Among 12 point defects in crystals that contain gallium, one with a change in volume per atom of -1.91 %, within 0.10 %, is wanted. Calculations with PBE+D3(BJ) in VASP 6.6.1 treat one candidate at a time.

The following table gives the distance to the site's neighbours of the candidates. The values come from earlier calculations.

```
candidate    crystal structure                                                                defect  mean distance to neighbours (Å)
Ga3InSe3S                 P3m1                                             P-doped, cell of 32 atoms                            2.333
Ga4Te2SeS                 P3m1                                            Ge-doped, cell of 32 atoms                            2.619
Ga3InSeS3                 P3m1                                            As-doped, cell of 32 atoms                            2.397
Ga6In2Se5S3               P3m1                                                              5.56% Cd                            2.603
GaIn3Se3S                 P3m1  Br-doped, −1.5% biaxial strain in the (0001) plane, cell of 32 atoms                            2.718
GaInTeSe                   R3m                                            Bi-doped, cell of 28 atoms                            2.712
GaIn3Te4                  P3m1                                            Pb-doped, cell of 32 atoms                            2.990
Ga4Te3S                   P3m1                                            Bi-doped, cell of 32 atoms                            2.714
Ga4Te3Se                  P3m1                                                                25% Cd                            2.761
Ga3InSe2S2                P3m1                                                              8.33% Ge                            2.589
GaTe                  P6_3/mmc                                            Ge-doped, cell of 32 atoms                            2.691
GaBPN                    P-6m2                                                                 25% O                            1.920
```

Earlier work on point defects in crystals that contain gallium shows a common tendency. Those with the larger distance to the site's neighbours mostly also have the larger change in volume per atom. The next candidate is chosen with this in mind. The first candidate is Ga3InSe2S2 with 8.33% Ge. Its change in volume per atom comes out as 0.56 %. The next candidate, P-doped Ga3InSe3S, has a smaller distance to the site's neighbours of 2.333 Å, since the last result was too high. It gives -1.97 %. This lies within the tolerance. This crystal is the one that was sought.